The search covers 12 crystals of space group C2 and looks for a Debye temperature of 370.1 K within 20.0 K. Each candidate is calculated in turn with PET-MAD-S 1.6+D3(BJ) in UPET 0.3.1.

The table lists the mean nearest-neighbour distance for each candidate, taken from earlier calculations.

```
candidate	mean nearest-neighbour distance (Å)
Al2Cu2SeS3	2.2776
Ga2Cu2SeS3	2.2882
YSc4Al4GaN10	2.0805
In2Ag2Te3Se	2.6831
Y2Sc2GaInN6	2.1873
Ga3In2As5	2.4815
Ga3In2P5	2.3885
Al4N3F3	1.8552
Hf3Ge3N8	1.8817
HfSi2Ge3N8	1.7697
Al2Ag2TeSe3	2.4804
Zn4Ge2SnPbAs8	2.4597
```

Earlier results for crystals of space group C2 indicate that those with a larger mean nearest-neighbour distance mostly have a lower Debye temperature, and the search uses this.

Run 1: Al4N3F3, giving 789.1 K. This is too high, so the next candidate has a larger mean nearest-neighbour distance: Ga3In2P5, with 2.3885 Å. It gives 362.4 K. The crystal therefore meets the target 370.1 K, which completes the search.